## Matching a target band gap within a set of crystals of four elements

The aim of this numerical experiment is to find, among 13 crystals of four elements, one whose band gap is 4.28 eV within 0.20 eV. The band gap is calculated with TASK in GPAW, one candidate at a time. The geometries entering the calculations had been obtained earlier by relaxation with r2SCAN.

The table below gives the known mean atomic mass of all candidates.

```
candidate   structure  mean atomic mass (u)
LaYAl2O6          R32                  37.8
ZnCdSn2As4        I-4                  89.4
Mg3ZnSi2O8       R-3m                  23.0
Ba3ZrSn2O9      P-3m1                  59.0
Mg3ZnSn2O8       R-3m                  36.0
Cs2NaYBr6       Fm-3m                  85.7
Al6As3P2N        P3m1                  38.6
SiGe2SnO8          Pm                  35.0
SrCaSn2O6       Fm-3m                  46.1
Ba2CaMoO6       Fm-3m                  50.7
Mg3ZnGe2O8       R-3m                  29.4
LaScAl2O6       P-3m1                  33.4
Zn5HgTe5S        P3m1                  99.8
```

Since earlier results for crystals of four elements show a smaller band gap mostly accompanying a higher mean atomic mass, this relation serves as a guide in the search.

For LaYAl2O6, with which the search opens, the result is 5.82 eV. Since the result lies above the target, we turn to a crystal with a higher mean atomic mass, namely Ba3ZrSn2O9 at 59.0 u. It gives 4.35 eV. This lies within the tolerance around the target of 4.28 eV, so this crystal is the one sought, found after two runs.